A search among films with (11-20) faces for a given ionisation energy

Among 10 films with (11-20) faces, one with an ionisation energy of 5.18 eV, within 0.10 eV, is sought. Candidates are calculated one at a time with PBE+D3(BJ) in SIESTA 5.4.2. All structures used here had previously been relaxed with r2SCAN.

For each candidate the band gap is known from earlier calculations and appears in the following table.

| candidate | crystal structure | film | band gap (eV) |
|---|---|---|---|
| Al2AsP(11-20) | R3m | 5.9 Å | 0.34 |
| CsCd4P3(11-20) | R-3m | 8.7 Å | 0.69 |
| CaSb2O6(11-20) | P-31m | 5.3 Å | 2.34 |
| CaAgAs(11-20) | P6_3/mmc | 4.4 Å | 0.67 |
| CaClF(11-20) | P6_3/mmc | 9.8 Å | 5.30 |
| InB3Sb2P2(11-20) | R3m | 9.3 Å | 0.40 |
| In3AsP2(11-20) | P3m1 | 4.3 Å | 1.84 |
| MgZnSe2(11-20) | P3m1 | 10.4 Å | 2.54 |
| GaAlAs2(11-20) | R3m | 12.2 Å | 1.03 |
| NaBiS2(11-20) | R-3m | 8.1 Å | 1.86 |

The choice is guided by earlier results for films with (11-20) faces, in which the ionisation energy is mostly higher where the band gap is larger. Starting with GaAlAs2(11-20), the result is 5.01 eV. This result is too low, so a crystal with a larger band gap is taken next: In3AsP2(11-20), with a band gap of 1.84 eV. It gives 5.18 eV. This is the crystal in question, and no further candidates need be examined.